At which biaxial strain in the (0001) plane does the mean nearest-neighbour distance of AlIn3O6 (R3) reach 2.0054 Å, within 0.0020 Å? Calculations with PBEsol in VASP 6.6.1 can answer this. Runs were possible at a fixed set of settings only. These were -1.6, -0.8, 0, +0.8 and +1.6 %.

At 0 %, the calculation gives 1.9963 Å. The search tries +1.6 % next and gets 2.0120 Å. The reason for this choice is simple. The value was too low, and stretching a crystal usually moves its atoms apart. Draw a straight line through the last two points. It reaches the target near +0.93 %. At +0.8 %, the nearest option, the result is 2.0040 Å. The target is reached at +0.8 %, where the result is 2.0040 Å.